## Finding the biaxial strain in the (111) plane that gives MgO (rock salt) a chosen maximum zone-centre phonon frequency without LO shift

We want the biaxial strain in the (111) plane at which MgO (rock salt) has a maximum zone-centre phonon frequency without LO shift of 344.5 cm⁻¹, give or take 3.0 cm⁻¹, and find it with PBEsol in Quantum ESPRESSO. We can run calculations at 0, +1.5, +3 and +4.5 % and at no other settings.

Starting at 0 %, the result is 391.4 cm⁻¹. The first run used the setting at one end of the range, and its value came out too high. That leaves only the settings on one side, so +3 % is tried next. It gives 345.9 cm⁻¹. That is within the tolerance, and the search is complete.